For GeP (single layer) I look for the share of Ge replaced by Si that brings the lattice parameter b to 21.1035 Å, give or take 0.0400 Å, using revTPSS in VASP. The settings available to me are 0, 16.7, 66.7, 83.3 and 100 %, and no others.

I start at 66.7 %, which gives 20.6674 Å. The value is below the target, but one point is not enough to know which way to go. At 100 % I get 20.3236 Å. From a straight line through the last two runs the target should lie at about 24 %. At 16.7 %, the closest I can use, I get 21.1075 Å. This is close enough to 21.1035 Å, and the search ends.

The table below gives every run in the order it was made.

```
share replaced (%)    b (Å)
66.7                20.6674
100                 20.3236
16.7                21.1075
```